## Selecting a crystal from crystals of space group C2/m by its minimum direct gap

The minimum direct gap of 11 crystals of space group C2/m is to be calculated with rev-vdW-DF2 in CP2K 2026.2, one candidate at a time, until one meets 1.44 eV within 0.04 eV. Earlier calculations provide the formation energy for every candidate, as summarised below.

```
candidate   formation energy (eV/atom)
Pb6Te2SeS3                      -0.609
Ge6Te2SeS3                      -0.287
Nb2Sn3S10                       -0.744
Sc3InN4                         -1.577
SiGe4SnN8                       -0.116
ZrHf3Se8                        -1.401
Sc2Al2InN5                      -1.312
SiGe4PbN8                        0.079
HfSiGe4N8                       -0.455
NbS2Cl2                         -1.238
PtSnSe3S                        -0.389
```

The choice of candidates was guided by earlier results for crystals of space group C2/m, in which a higher formation energy mostly came with a smaller minimum direct gap. For the first candidate, ZrHf3Se8, the calculation gives 0.56 eV. With the result too low, the search moves to Sc3InN4, whose formation energy of -1.577 eV/atom is lower, and obtains 1.46 eV. This is the crystal that was sought, and the search ends here.